At which strain along [001] under uniaxial stress does the minimum direct gap of LaAlO3 (I4/mcm) reach 5.760 eV, within 0.010 eV? This section answers the question with PBE0@PBE calculations in GPAW. The structures used here come from an earlier relaxation with PBE, not with the method of the present calculations. You may choose only among 0, +1, +2 and +3 %, since no other settings can be run.

As a starting point, we take +1 %. The result is 5.953 eV. That is too high. To find out which way to move, a second run at 0 % is needed. It gives 6.053 eV. If we draw a straight line through the last two results, it meets the target at roughly +2.9 %. We use the closest setting, +3 %, and obtain 5.756 eV. This is within the tolerance, so the search ends after three runs.

For reference, the following table collects every run from this section in the order they were made.

| strain (%) | minimum direct gap (eV) |
|---|---|
| 1 | 5.953 |
| 0 | 6.053 |
| 3 | 5.756 |